# Finding the biaxial strain in the (001) plane that gives AlN (rock salt) a chosen mean nearest-neighbour distance

The question for AlN (rock salt) is at which biaxial strain in the (001) plane its mean nearest-neighbour distance reaches 1.97 Å, within 0.01 Å. We answer it with r2SCAN+D3(BJ)-ATM calculations in the unnamed code. We cannot choose the setting freely, because runs are possible only at -3.6, -2.4, -1.2 and 0 %.

Our first run is at −3.6 %. It gives 1.94 Å.

As stretching a crystal usually moves its atoms apart, and the present value is too low, the search moves towards −2.4 %. With this setting we obtain 1.97 Å. The result therefore meets the target of 1.97 Å within the tolerance, and we end the search.